### Selecting a candidate by refractive index at 589 nm from crystals that contain oxygen

To find which of 8 crystals that contain oxygen reaches a refractive index at 589 nm of 1.56 (within 0.02), candidates were run one by one with HSE06 in VASP. From earlier calculations, the minimum direct gap of each candidate is:

```
candidate,structure,minimum direct gap (eV)
Mg5ZnO6,P-6m2,4.6
Ba3SnO4,Amm2,3.2
Mg5HgO6,P-6m2,1.1
TiGeO4,I-4,6.3
TiGeO3,cubic perovskite,3.2
LiNbO3,P4mm,4.2
SrSnO3,I4/mcm,3.5
SiGe6O8,F-43m,3.7
```

Within crystals that contain oxygen, the minimum direct gap and the refractive index at 589 nm have tended to move in opposite directions: those with a larger minimum direct gap mostly have a lower refractive index at 589 nm. This informs the choice.

1. First up is SrSnO3, at 1.89.
2. With the result too high, the search moves to Mg5ZnO6, whose minimum direct gap is 4.6 eV, a larger value. It yields 1.65.
3. Next, TiGeO4, picked for its larger minimum direct gap of 6.3 eV because the last value was too high. It returns 1.56.

Target of 1.56 met. This crystal is the one the search was after.